Using Quantum ESPRESSO with PBEsol, I searched for the pressure at which the maximum zone-centre phonon frequency without LO shift of KYMgN2 (P-4m2) comes to 524.55 cm⁻¹, within 2.00 cm⁻¹. Calculations were possible at 0, 1, 2, 3 and 4 GPa, and at no other settings.

Starting point 0 GPa, result 508.58 cm⁻¹.

The value from the first run is too low, and that run used the end setting of the range. So the only settings worth trying are on the opposite side. With 1 GPa the result is 517.31 cm⁻¹.

A straight line through the last two runs reaches the target at about 1.8 GPa. The nearest available setting is 2 GPa, which gives 525.30 cm⁻¹.

Good enough. The search ends here, after three runs in total.